**Finding a crystal with a given density of states near the Fermi level among crystals of space group P6_3mc**

Which of 8 crystals of space group P6_3mc has a density of states near the Fermi level of 0.434 states/eV per atom, within 0.020 states/eV per atom? I calculate the density of states near the Fermi level with LDA in Quantum ESPRESSO 7.5, one candidate at a time.

Below, each candidate is listed with its mean atomic mass, which I already have.

| candidate | mean atomic mass (u) |
|---|---|
| TiNbC2 | 41 |
| WC | 98 |
| NbSiC2 | 36 |
| ReTeS | 115 |
| TaSiC2 | 58 |
| NbSeS | 68 |
| Li2SeO | 27 |
| OsBC | 71 |

The choice follows what earlier results show for crystals of space group P6_3mc, namely that the density of states near the Fermi level tends to rise with the mean atomic mass. My first run is for TaSiC2, and the result is 0.343 states/eV per atom. Too low, so I move to a higher mean atomic mass and pick OsBC (71 u). The result is 0.441 states/eV per atom. This is the crystal I was looking for, so the search ends here.